**The pressure at which La2HfPbO6 (R-3) reaches a given mean nearest-neighbour distance**

The runs below search for the pressure that gives La2HfPbO6 (R-3) a mean nearest-neighbour distance of 2.1474 Å, allowing 0.0020 Å either way. They were done with PBEsol in the unnamed plane-wave code. The settings covered by the runs are 0, 1.5, 3 and 6 GPa. No other settings can be checked with this data.

A first run is made at 0 GPa. It gives 2.1809 Å. The value so far is too high. Since pressure usually brings the atoms closer together, the next run uses 3 GPa, which gives 2.1636 Å. Following a straight line through the two most recent runs, the target would be met at roughly 5.8 GPa. At 6 GPa, the nearest setting, the result is 2.1486 Å. That meets the target: at 6 GPa, the result is 2.1486 Å. The search took three runs.